Determination of the strain along a shortest lattice vector under uniaxial stress that yields a prescribed electron affinity in WMoSe2S2 (single layer)

The aim is an electron affinity of 4.169 eV for WMoSe2S2 (single layer), with a tolerance of 0.008 eV. The required strain along a shortest lattice vector under uniaxial stress is located by a series of r2SCAN calculations in GPAW. The settings considered here are restricted to 0, +0.8, +1.6 and +3.2 %.

A first calculation at 0 % gives 4.117 eV. The first calculation used the setting at one end of the range and gave a value below the target. The search was accordingly restricted to the remaining side, where +0.8 % yielded 4.155 eV. Since the target was approached but not reached, the setting is moved further, to +1.6 %, resulting in 4.195 eV. None of the available settings reproduces 4.169 eV within the tolerance. It lies between the values for the adjacent settings +0.8 % and +1.6 %, of which +0.8 % is the closer, with 4.155 eV. A straight line through both results reaches the target at approximately +1.08 %.